# Finding a chosen maximum zone-centre phonon frequency without LO shift among crystals that contain silicon

Goal: among 10 crystals that contain silicon, find one with a maximum zone-centre phonon frequency without LO shift of 943.22 cm⁻¹ (tolerance 30.00 cm⁻¹). Each candidate is calculated separately in UPET at the PET-OMat-S+D3(BJ) level. Listed here: mean nearest-neighbour distance for every candidate, taken from earlier calculations.

<table>
<tr><th>candidate</th><th>mean nearest-neighbour distance (Å)</th></tr>
<tr><td>CdMoSiO6 (P312)</td><td>1.8708</td></tr>
<tr><td>ZrPtSi (half-Heusler)</td><td>2.6269</td></tr>
<tr><td>In2Si2O7 (C2/m)</td><td>1.7270</td></tr>
<tr><td>Mg2SiO4 (P-3m1)</td><td>1.7759</td></tr>
<tr><td>Zr3Si3N8 (R-3m)</td><td>1.9751</td></tr>
<tr><td>Ti3Pt3SiGe2 (I-4m2)</td><td>2.5433</td></tr>
<tr><td>SiPbN2 (P3m1)</td><td>1.8892</td></tr>
<tr><td>HfPtSi (Pnma)</td><td>2.5407</td></tr>
<tr><td>TiSiC2 (R3m)</td><td>1.9316</td></tr>
<tr><td>Si5SnN8 (Pm)</td><td>1.7519</td></tr>
</table>

For crystals that contain silicon, earlier results link a larger mean nearest-neighbour distance with a lower maximum zone-centre phonon frequency without LO shift in most cases. Candidates are picked with this in mind.

1. For HfPtSi, taken first, the maximum zone-centre phonon frequency without LO shift is 400.73 cm⁻¹.
2. The result is below target. Next comes SiPbN2, whose mean nearest-neighbour distance is smaller at 1.8892 Å, and it gives 918.75 cm⁻¹.

It meets the target of 943.22 cm⁻¹. This is the crystal sought.